A worked search: maximum atomic spin moment across films that contain nickel

Among 8 films that contain nickel, we look for a maximum atomic spin moment of 1.821 μB. Anything within 0.090 μB will do. The maximum atomic spin moment comes from LDA calculations in FLEUR MaX-R8.1, done for one candidate after another. Keep in mind where the structures come from. They were relaxed earlier with PBEsol. The table below lists the density of states near the Fermi level for each candidate. These values come from earlier calculations.

\begin{tabular}{lrrr}
\hline
candidate & crystal structure & film & DOS within 0.2 eV of the Fermi level (states/eV per atom) \\
\hline
Co2Ni3(001) & Immm & 18.4 Å & 1.28 \\
Ni3Mo2Si4(111) & – & 9 Å, Mo at the surface & 1.10 \\
Fe3Ni2(001) & – & 13 Å, Ni at the surface & 1.15 \\
Al5Fe2Ni7(110) & – & 14 Å, Fe at the surface & 0.71 \\
FeNiPt2(110) & Pmmm & 8.6 Å & 1.22 \\
Ni2AuPt(110) & – & 8 Å, Au at the surface & 1.58 \\
Ni3Cu2(0001) & – & 10 Å, Cu at the surface & 1.33 \\
Ni4PdPt(110) & – & 8 Å, Pd at the surface & 1.78 \\
\hline
\end{tabular}

Here a rule from films that contain nickel helps. As the density of states near the Fermi level goes up, the maximum atomic spin moment mostly goes down in these crystals. We choose accordingly.

First up: FeNiPt2(110). We get a maximum atomic spin moment of 3.010 μB. Since the value exceeds the target, the next candidate should have a higher density of states near the Fermi level. This is Ni2AuPt(110), at 1.58 states/eV per atom, which yields 0.623 μB. A linear estimate gives a density of states near the Fermi level of about 1.40 states/eV per atom. We choose Ni3Cu2(0001), whose density of states near the Fermi level of 1.33 states/eV per atom is the closest remaining. The calculation gives 0.637 μB. To bring the value up, the next candidate has a lower density of states near the Fermi level: Co2Ni3(001) (1.28 states/eV per atom). The result is 1.823 μB. So this is the crystal that matches the target of 1.821 μB. The search ends.